The question addressed here is what biaxial strain in the (010) plane gives VS (Pnma) a volume per atom of 13.30 Å³, within 0.01 Å³. It is answered by a sequence of CHGNet 0.3.0 calculations in the chgnet package. Calculations are available only at the following settings: -2.4, -1.6, -0.8 and 0 %.

At 0 %, the initial calculation yields 13.50 Å³. So far the result is too high. It is known that stretching a crystal usually gives it more volume. The search therefore moves to −1.6 %, which yields 13.35 Å³. From the last two runs, a linear estimate puts the target at about −2.13 %. Of the settings available, −2.4 % lies closest, and there the result is 13.30 Å³. This lies within the tolerance around the target of 13.30 Å³, and the search ends after three runs.